Which of 12 crystals of three elements has an effective electron mass of 0.19 mₑ, within 0.02 mₑ? The effective electron mass is calculated with PBE in Elk, one candidate at a time. The crystal structures were relaxed beforehand with r2SCAN. Earlier calculations provide the minimum direct gap for all candidates, as shown here.

| candidate | minimum direct gap (eV) |
|---|---|
| Mg2TeS (P4/mmm) | 1.26 |
| LuYO3 (P3m1) | 4.20 |
| NaTaN2 (R-3m) | 1.92 |
| NaSbN2 (R-3m) | 2.09 |
| AlIn3P4 (P-43m) | 1.20 |
| Cs2ClF (R-3m) | 5.03 |
| LaAgO2 (R-3m) | 3.15 |
| NaNbN2 (R-3m) | 1.34 |
| InAgO2 (R-3m) | 1.04 |
| ScAgO2 (R-3m) | 2.84 |
| BaCu2Se2 (I4/mmm) | 0.45 |
| B2PN (P-4m2) | 0.51 |

Among crystals of three elements, a larger minimum direct gap has mostly gone with a larger effective electron mass in earlier results. The choice of the next candidate relies on this, within crystals of three elements only. InAgO2 comes first and gives 0.29 mₑ. Too high: the search moves to a smaller minimum direct gap, choosing BaCu2Se2 (0.45 eV). The result is 0.20 mₑ. This crystal is the one that was looked for. No further candidates are checked.